One candidate at a time, r2SCAN calculations in GPAW 26.7.0 are used to find which of 8 crystals of space group P-6m2 that contain carbon reaches a density of states near the Fermi level of 0.49 states/eV per atom, to within 0.02 states/eV per atom. The crystal structures had been relaxed beforehand with PBEsol. Already available for all candidates is the mean atomic mass:

| candidate | mean atomic mass (u) |
|---|---|
| ZrTiWC | 84 |
| Na2GaBC2 | 25 |
| Ti4AlInC2 | 45 |
| Ca3ZrAs2C | 53 |
| NbVC2 | 42 |
| Ca3VAs2C | 48 |
| Na2TlBC2 | 48 |
| ZrTiMoC | 62 |

Earlier results for crystals of space group P-6m2 that contain carbon show that those with a higher mean atomic mass mostly have a higher density of states near the Fermi level. This trend, which holds for crystals of space group P-6m2 that contain carbon, was used to guide the choice.

First run, ZrTiMoC: density of states near the Fermi level 0.88 states/eV per atom.

This is too high, so a crystal with a lower mean atomic mass is taken next: NbVC2, with 42 u. It gives 0.48 states/eV per atom.

This crystal is the one sought, and the search ends here.